**Looking among crystals of space group P-43m for one with a given mean nearest-neighbour distance**

Among 13 crystals of space group P-43m, which one reaches a mean nearest-neighbour distance of 2.406 Å, within 0.020 Å? Candidates are calculated one by one with WC in GPAW 26.7.0. Each candidate's mean atomic mass is already available and listed here.

| candidate | mean atomic mass (u) |
|---|---|
| Ca4Cl5F3 | 32.88 |
| Si3P4 | 29.74 |
| In4PN3 | 66.53 |
| Mg3ZnS4 | 33.32 |
| MgZn3S4 | 43.59 |
| Ga4SbAs3 | 78.18 |
| InB3P4 | 33.89 |
| AlIn3P4 | 61.92 |
| GaB3P4 | 28.26 |
| AlIn3As4 | 83.89 |
| Al4PN3 | 22.62 |
| GaB3Sb4 | 73.65 |
| In4SbP3 | 84.25 |

Earlier results for crystals of space group P-43m show that those with a higher mean atomic mass mostly have a larger mean nearest-neighbour distance, which helps guide the choice.

A first run on In4PN3 yields 2.230 Å. Since the result is below the target, I picked In4SbP3, with a higher mean atomic mass of 84.25 u, and got 2.592 Å. From a linear estimate, the target should be near a mean atomic mass of 75.15 u. Among the remaining crystals, GaB3Sb4 (73.65 u) is closest and gives 2.339 Å. Based on a straight line through the previous two results, a mean atomic mass of about 76.46 u should do it. That makes Ga4SbAs3 (78.18 u) the best choice left, and it gives 2.499 Å. So the search ends without a match. Going by the results so far and the rule that guided the search, the crystal we want should have a mean atomic mass between 73.65 u and 78.18 u, but none of the untried candidates lies in that window. The closest I got was GaB3Sb4, at 2.339 Å.